### Searching crystals that contain cadmium for a target effective electron mass

Here the question is which of 13 crystals that contain cadmium gives an effective electron mass of 0.255 mₑ. A deviation of 0.008 mₑ is allowed. The effective electron mass is calculated candidate by candidate, using WC in SIESTA.

We start from known values. Earlier calculations give the minimum direct gap of all candidates, listed here.

```
candidate    structure  minimum direct gap (eV)
CdF2          fluorite                     3.53
MgCd3S4           Amm2                     1.55
Zn3Cd2S5           R3m                     1.52
MgZnCdS3          P3m1                     1.79
Zn3CdO4           Amm2                     0.40
Zn3CdSeS3         P3m1                     0.81
Cd8Se3S5          P3m1                     0.68
MgZn2CdS4         P3m1                     1.72
MgZnCdTe3         P3m1                     1.12
Mg3Zn3Cd2O8         Cm                     0.62
ZnCd4Te4Se         R3m                     0.47
Al2CdS4            I-4                     2.89
Cd5Se4S          I-4m2                     0.65
```

Earlier results for crystals that contain cadmium show a trend. Those with a larger minimum direct gap mostly have a larger effective electron mass. This guides the choice.

Start with CdF2. The calculation gives 0.375 mₑ. This lies above the target. A smaller minimum direct gap should help. MgZnCdS3 is taken next, with a minimum direct gap of 1.79 eV. The result is 0.178 mₑ. This lies below the target. A larger minimum direct gap should help. Al2CdS4 is taken next, with a minimum direct gap of 2.89 eV. The result is 0.258 mₑ. This is the crystal we were looking for.